### Adjustment of the mean nearest-neighbour distance of CaO (rock salt) by variation of biaxial strain in the (001) plane

At which biaxial strain in the (001) plane does CaO (rock salt) attain a mean nearest-neighbour distance of 2.3761 Å, within 0.0020 Å? The question was addressed by a series of PBE calculations in the unnamed code. The runs are restricted to the settings 0, +1, +2 and +3 %.

An initial calculation at +1 % resulted in 2.4019 Å. Being above the target, this value calls for a second run to show which way to go. At 0 %, 2.4154 Å was obtained.

A straight line through the last two runs reaches the target at about +2.9 %. The nearest available setting, +3 %, gave 2.3770 Å. This lies within the tolerance, and the search was completed.